At what pressure does the volume per atom of CdSiN2 (R3m) equal 11.9 Å³ to within 0.1 Å³? This is determined by rSCAN calculations in VASP. Only the settings 0, 4, 8 and 16 GPa can be computed.

The first run, at 16 GPa, gives 11.2 Å³. Present result: too low. Relevant relation: pressure lowers the volume per atom. Next setting: 4 GPa. Result at 4 GPa: 11.9 Å³. With this result the target of 11.9 Å³ is reached within the tolerance, and the search stops.